Sought: which of 13 crystals of three elements has a formation energy of −2.153 eV/atom, within 0.100 eV/atom. The formation energy is calculated with PBE+U in VASP 6.6.1, one candidate at a time.

The candidates, with their known mean atomic mass:

```
candidate   structure  mean atomic mass (u)
LiVF6          P2_1/c                 21.48
Rb2V4O7         P-31m                 37.44
MgVF5            C2/c                 24.32
V2Fe3O8          Cmce                 30.57
EuAl2Sb4         Pnma                 98.99
EuGa9Fe2       P6/mmm                 74.26
Cr4HgO7          C2/c                 43.38
Gd3IrRu        P6_3/m                153.01
Eu2Fe12Co5       R-3m                 66.77
Eu4Au9Hg13      P-6m2                191.86
CrNiF5           C2/c                 29.38
SrMn2F10           Pc                 29.81
V9Ag3O16        P-4m2                 37.07
```

Previous results for crystals of three elements indicate that a higher mean atomic mass mostly comes with a higher formation energy. Candidates were chosen with this in mind.

A first calculation, for CrNiF5, gives −2.669 eV/atom. Below target, so the next candidate has a higher mean atomic mass: Cr4HgO7 at 43.38 u, giving −1.714 eV/atom. Linear estimate: a mean atomic mass of about 36.94 u. Nearest remaining candidate: V9Ag3O16, at 37.07 u. Result: −2.094 eV/atom. The target of −2.153 eV/atom is met by this crystal. The search is complete after three runs.